Task: find the strain along [100] under uniaxial stress at which the minimum direct gap of Ga5InN6 (Cm) reaches 1.30 eV, within 0.01 eV. Calculations use PBE+D3(BJ) in GPAW. Before these calculations, the structures were relaxed with PBEsol. The calculations cover 0, +1, +2 and +3 %. No other settings are available.

Start at 0 %. Result: 1.36 eV.

The first run used a setting at the end of the range. Its result was too high. Only settings on one side remain. The next run uses +1 %. It gives 1.30 eV. The result is close enough to 1.30 eV. The search ends here, after two runs.